The task is to find the biaxial strain in the (0001) plane at which the Fermi velocity of FeCo (WC type) reaches 3.34 ×10⁵ m/s, within 0.01 ×10⁵ m/s. Each run is an r2SCAN calculation in VASP. Only the settings -1.5, -1, -0.5 and 0 % are supported for runs.

Starting at 0 %, the run returns 3.15 ×10⁵ m/s. With the first run at an end of the range and its value too low, only one direction is left to explore. The workflow continues with −0.5 %: 3.25 ×10⁵ m/s. Drawing a straight line through the last two results puts the target near −0.95 %. The next run uses −1 % and gives 3.33 ×10⁵ m/s. The result matches the target 3.34 ×10⁵ m/s within the tolerance, so no further runs are needed.